We want the volume per atom of LiInBi8Te14 (P2/m) at 31.931 Å³, within 0.030 Å³, and need the strain along [010] under uniaxial stress that gets us there. Method: PET-OMat-S+D3(BJ), program: UPET. The available settings are limited to -4.5, -3, -1.5 and 0 %, and the answer must be sought among these.

First run at 0 %: 32.246 Å³. The value so far is too high. Since stretching a crystal usually gives it more volume, the next run uses -1.5 %, which gives 32.092 Å³. Going by a linear estimate, about -3.1 %. The nearest setting is -3 %, giving 31.912 Å³. Close enough to 31.931 Å³, so we're done.